AlN (P6_3/mmc): dependence of the minimum direct gap on biaxial strain in the (10-10) plane

The aim is to find the biaxial strain in the (10-10) plane at which the minimum direct gap of AlN (P6_3/mmc) equals 4.524 eV to within 0.020 eV. Calculations were performed with G0W0@PBE in VASP. Prior to these calculations, the crystal structures were relaxed with PBE. Within this data set, the setting takes the values -1.5, -0.75, 0, +0.75 and +1.5 % only.

The first run, at 0 %, gives 4.741 eV.

The value is too high. To determine the direction of change, a second run at −0.75 % was made, which gives 4.836 eV.

The last two results, connected by a straight line, meet the target at about +1.71 %. At +1.5 %, the closest available setting, the result is 4.535 eV.

The deviation from the target of 4.524 eV is within the tolerance, and the search ends after three runs.